Tuning the mean nearest-neighbour distance of Ti3TaSi2Ge2 (Pmmm) by biaxial strain in the (100) plane

We look for the biaxial strain in the (100) plane that brings the mean nearest-neighbour distance of Ti3TaSi2Ge2 (Pmmm) to 2.6068 Å, to within 0.0005 Å, calculating with MACE-MPA-0 in MACE 0.3.16. Calculations were possible only at -4.5, -3, -1.5 and 0 %.

Starting with −3 %, we get 2.6108 Å.

Since the value is too high and one run leaves the direction open, we add a run at 0 %, giving 2.6058 Å.

The target lies between the results at −3 % and 0 %, so we try −1.5 %, which lies between them. It gives 2.6071 Å.

The result is within the tolerance, so the search is complete after three runs in total.

Between the runs, an interpolation gives about −1.15 % for exactly 2.6068 Å.